The aim is to find the biaxial strain in the (001) plane at which ZrHfO4 (Cmmm) has a band gap of 3.578 eV, to within 0.020 eV. I use PBE in SIESTA 5.4.2. Available settings: -1.5, 0, +1.5 and +3 %. Calculations at other settings are not possible.

Run one, at 0 %: 3.479 eV. Too low so far. I probe −1.5 % to see which way the value moves, and obtain 3.587 eV. The value is close enough to 3.578 eV, so I end the search after two runs. Exactly 3.578 eV would lie at roughly −1.37 %, interpolating between runs.